To find a bulk modulus of 34.4 GPa within 7.0 GPa among 8 crystals of three elements, candidates are calculated one at a time with MACE-MPA-0 in MACE.

The volume per atom of each candidate, known from earlier calculations, is listed below.

| candidate | structure | volume per atom (Å³) |
|---|---|---|
| Ni2CuO3 | Cmmm | 9.525 |
| GaCo4Ru3 | P4/mmm | 12.450 |
| FeCoNi2 | Pmmm | 11.211 |
| Ni2AuSb | Heusler | 15.112 |
| Ca4Te3Se | Pm-3m | 31.285 |
| LiYCu4 | F-43m | 15.597 |
| Mg4Te3Se | P-4m2 | 32.289 |
| LuZrHf2 | P-6m2 | 24.080 |

Previous results for crystals of three elements link a larger volume per atom mostly to a lower bulk modulus, and the choice is based on this.

1. We start with LiYCu4, whose bulk modulus comes out as 73.1 GPa.
2. Being too high, the result calls for a larger volume per atom. Ca4Te3Se, with 31.285 Å³, gives 38.2 GPa.

This result is within tolerance of the target, so this is the crystal sought.